# Search over pressure for a target change in volume per atom in ZrAl2PbO6 (I-42m)

For ZrAl2PbO6 (I-42m), we look for the pressure that gives a change in volume per atom of -6.83 % within 0.40 %, using CHGNet 0.3.0+D3(BJ) calculations in the chgnet package. We restrict the calculations to the settings 5, 10, 15 and 20 GPa, since the setup admits no others.

The first run, at 20 GPa, gives -7.97 %. With the first setting at the edge of the range and its value too low, the search has only one direction to go. It proceeds to 10 GPa, which gives -4.30 %. The last two runs define a line that meets the target at roughly 16.9 GPa. We take the nearest setting, 15 GPa, and get -6.21 %. Neither 15 GPa nor 20 GPa gives a result within the tolerance, although the target of -6.83 % lies between them and no setting exists in between. The closer of the two is 15 GPa with -6.21 %. Drawing a straight line between both results, we estimate 16.8 GPa.